We are looking for a crystal with a phonon-limited resistivity at 300 K of 14.5 μΩ cm, within 0.8 μΩ cm, among 10 crystals that contain zirconium. The phonon-limited resistivity at 300 K of each candidate is calculated with r2SCAN in the unnamed plane-wave code, one by one.

Previous calculations provide a starting point: the Fermi velocity of each candidate, shown here.

```
candidate  structure  mean Fermi velocity (×10⁵ m/s)
MgZr3         I4/mmm                           2.494
ZrN        rock salt                          10.461
ZrHfN2          R-3m                           8.560
Zr2Ag         I4/mmm                           4.369
ZrTaC2         P-4m2                           5.971
ZrNbMo2      Heusler                           5.428
ZrTaCN           R3m                           7.600
ZrTaN2         P-6m2                           4.595
ZrNbN2         P-6m2                           4.265
ZrTiCN           R3m                           6.766
```

Among crystals that contain zirconium, a higher Fermi velocity has mostly gone together with a lower phonon-limited resistivity at 300 K in earlier results. That helps decide which candidate to try.

1. First up is ZrTaN2, and its phonon-limited resistivity at 300 K is 28.0 μΩ cm.
2. The result is above the target, so we turn to a crystal with a higher Fermi velocity, namely ZrTiCN (6.766 ×10⁵ m/s), which gives 15.7 μΩ cm.
3. The last two results, joined by a straight line, reach the target at a Fermi velocity of about 6.978 ×10⁵ m/s. Among the remaining crystals, ZrTaCN is nearest with 7.600 ×10⁵ m/s, giving 20.2 μΩ cm.
4. Contrary to the rule of thumb, ZrTaCN takes us further from the target. The Fermi velocity is clearly not the whole story, but the search continues. Next, ZrHfN2, picked for its higher Fermi velocity of 8.560 ×10⁵ m/s because the last value was too high. It returns 19.0 μΩ cm.
5. The value lies above the target. A crystal with a higher Fermi velocity should help, so ZrN (10.461 ×10⁵ m/s) is next, giving 14.6 μΩ cm.

This crystal fits the target of 14.5 μΩ cm, and the search ends here.